Which share of Cd replaced by Sb gives CdS (rock salt) a distance to the site's neighbours of 2.7439 Å, within 0.0050 Å? Runs with r2SCAN in the unnamed plane-wave code are carried out until this is settled. Only the settings 0, 6.25, 12.5 and 25 % can be used in the calculations.

The run at 6.25 % serves as a starting point and gives 2.7296 Å.

This is too low. Since a single run does not show in which direction to proceed, a second run is made at 25 %. It gives 2.7651 Å.

According to a straight line through the last two points, the target lies at roughly 13.8 %. At 12.5 %, the nearest available setting, the value is 2.7566 Å.

The results for the neighbouring settings 6.25 % and 12.5 % enclose the target of 2.7439 Å, but both miss the tolerance. Of the two, 12.5 % is closer, at 2.7566 Å. A linear fit between them suggests that the target would be met at about 9.6 %.